Which of 10 single layers has an electron affinity of 5.52 eV, within 0.07 eV? We calculate the electron affinity for one candidate at a time, with r2SCAN in VASP 6.6.1. All structures are first relaxed with PBE. Only then do we compute the values.

Earlier calculations give the band gap of each candidate. The table lists them.

| candidate | band gap (eV) |
|---|---|
| Ga3Se2S | 2.4 |
| LiScCl4 | 3.6 |
| Sb2S3 | 1.4 |
| InI | 2.5 |
| ZrBrN | 2.2 |
| ZrHfTiS6 | 1.1 |
| MoSe2 | 1.6 |
| GeSnS4 | 1.3 |
| BiSb3Te2Se2S2 | 1.1 |
| Hf2Se3S | 1.1 |

Earlier data on single layers show a trend. Those with a larger band gap mostly have a smaller electron affinity. We let this trend guide the search.

The search begins with InI, at an electron affinity of 2.61 eV.

This is too low. So we pick a crystal with a smaller band gap: ZrHfTiS6, with 1.1 eV. It gives 5.50 eV.

So this crystal is the one we want. The search ends.